At which biaxial strain in the (001) plane the mean nearest-neighbour distance of YNiSb (half-Heusler) reaches 2.711 Å, within 0.002 Å, is determined below by a series of PBEsol calculations in GPAW. The available runs are restricted to the settings -3.6, -2.4, -1.2 and 0 %.

The search starts at −2.4 %, where the result is 2.680 Å.

The last value was too low. Because stretching a crystal usually moves its atoms apart, the search continued at 0 %, where the value is 2.712 Å.

With this result the target of 2.711 Å is met within the tolerance, and the search ends.

An interpolation between the runs gives about −0.08 % for exactly 2.711 Å.